The aim is to find the share of Cd replaced by Zn that gives Cd5SeS4 (Imm2) a band gap of 1.808 eV, to within 0.040 eV. Runs with PBE in SIESTA settle the question. Runs are available only at the following settings: 0, 20, 60, 80 and 100 %.

At 60 %, the starting point, the result is 1.391 eV.

The result falls short of the target. A second run at 100 % is needed to see which way to go, and it gives 1.795 eV.

That is within the tolerance of the target, so the search ends after two runs in total.